At which pressure does the band gap of MgSnO2 (P4mm) reach 0.98 eV, within 0.04 eV? We answer this with RPBE+D3 calculations in VASP. We can run the calculation at 0, 2, 4 and 8 GPa, but not at any other setting.

We start at 0 GPa and obtain 1.43 eV. Run one was made at the edge of the available settings. Its value was too high, which leaves settings on one side only. Setting 4 GPa comes next and gives 0.95 eV. This is within the tolerance, so the search stops here. Exactly 0.98 eV would occur at about 3.75 GPa, interpolated between the runs.